Using UPET with PET-OMat-S, we calculate the volume per atom of 16 crystals of space group R3m one by one until one comes to 36.88 Å³, within 0.70 Å³. For every candidate, the mean atomic mass is known beforehand and given below.

```
candidate,mean atomic mass (u)
ScGe3B3,42.18
Zn3CdSeS3,60.46
NiAgAsBr,80.35
Si4C,24.87
CrCuSe2,68.37
GaInSbN,80.08
Ga5Sb4As,91.06
Al2CoCu2,48.00
Zn4HgS5,62.24
NiCu2Ag3Sn2,93.35
ZrVSiN,46.06
HgCdTe2,142.05
Cd5Se4S,91.00
MgTiO3,24.03
Al2Ga2PdGe,62.08
MgScGaO4,29.00
```

The choice is guided by earlier results for crystals of space group R3m: where the mean atomic mass is higher, the volume per atom is mostly larger as well.

1. Starting with Al2CoCu2, we obtain 13.04 Å³.
2. This is too low, so the next candidate has a higher mean atomic mass: HgCdTe2, with 142.05 u. It gives 36.70 Å³.

With this, the crystal that was looked for is found.